The question considered here is the pressure at which CuAg2Sn (Pmn2_1) attains a lattice parameter c of 5.9355 Å, with a tolerance of 0.0200 Å. Calculations with SevenNet-0, carried out in SevenNet 0.13.0, are used to answer it. Calculations are available only at 0, 5, 10, 15 and 20 GPa.

A first calculation at 10 GPa yields 5.7382 Å. The value obtained so far is too low. Since pressure usually shortens the lattice parameters, the next setting is 5 GPa, which gives 5.8264 Å. A straight line through the last two runs reaches the target at about -1.2 GPa. The nearest available setting lies at 0 GPa, where the result is 5.9451 Å. The run at 0 GPa, giving 5.9451 Å, satisfies the target. The search is complete after three runs.

The runs described above are listed below in the order in which they were carried out.

| pressure (GPa) | c (Å) |
|---|---|
| 10 | 5.7382 |
| 5 | 5.8264 |
| 0 | 5.9451 |